We search 11 crystals of space group R3m for a volume per atom of 14.5 Å³ within 0.8 Å³, calculating each candidate separately with PBEsol in VASP 6.6.1.

Each candidate comes with a known mean atomic mass, listed below.

```
candidate   mean atomic mass (u)
Ga2Cd3O6                    52.1
Mg4Te3Se                    69.9
Mg3ScAlO6                   21.9
Si5Sn3C6                    40.6
AgCNO                       37.5
Ca2TiSnO6                   34.3
TiRe3Te4S4                 103.8
GaIn3As4                    89.2
SiPbSb2                    119.7
Co2CuO4                     35.1
Li4NiHg2Sn                  75.8
```

In earlier results, crystals of space group R3m whose mean atomic mass is higher mostly show a volume per atom that is larger. The choice of candidates relies on this.

First, we calculate Ca2TiSnO6 and obtain 12.4 Å³. Since the value is too low, we move to a higher mean atomic mass and calculate Si5Sn3C6 (40.6 u), which yields 14.5 Å³. With this result inside the tolerance, the search is complete.